At what strain along [111] under uniaxial stress does the mean nearest-neighbour distance of GaP (zinc blende) come to 2.3459 Å, within 0.0009 Å? Calculations with PET-MAD-S 1.6 in UPET answer this. Values exist only at -1, 0, +1 and +2 %, with no intermediate settings.

The first run, at 0 %, gives 2.3590 Å.

The value so far is too high. Since stretching a crystal usually moves its atoms apart, the next run uses -1 %, which gives 2.3459 Å. As this lies within the tolerance, no further runs are needed. The search took two runs.